## Target band gap among crystals that contain nitrogen

To identify which of 12 crystals that contain nitrogen has a band gap of 2.39 eV, within 0.20 eV, candidates are calculated singly with PBE+D4 in VASP. For every candidate, the mean atomic mass is known in advance, as listed here.

```
candidate    structure  mean atomic mass (u)
AlIn2N3         Cmc2_1                  49.8
Ba2ZnN2         I4/mmm                  73.6
AlBN2             P3m1                  16.5
Li6Br3N          Fm-3m                  29.5
Sr2HN             R-3m                  47.6
BN            wurtzite                  12.4
ZnSiN2           P-6m2                  30.4
GaInN2           P-4m2                  53.1
AlN           wurtzite                  20.5
BN         zinc blende                  12.4
AlGa2N3           P3m1                  34.7
Ba2CaN2         I4/mmm                  68.6
```

The choice of candidates follows a trend seen in earlier results for crystals that contain nitrogen, where a higher mean atomic mass mostly goes with a smaller band gap.

1. The first candidate is BN (wurtzite), with a calculated band gap of 5.18 eV.
2. The value lies above the target, so AlIn2N3, whose mean atomic mass is higher at 49.8 u, is calculated next. It gives 0.69 eV.
3. A straight line through the last two results puts the target at a mean atomic mass of about 35.6 u. Of the remaining candidates, AlGa2N3 comes nearest (34.7 u) and gives 2.34 eV.

This lies inside the tolerance, which identifies this crystal as the one sought.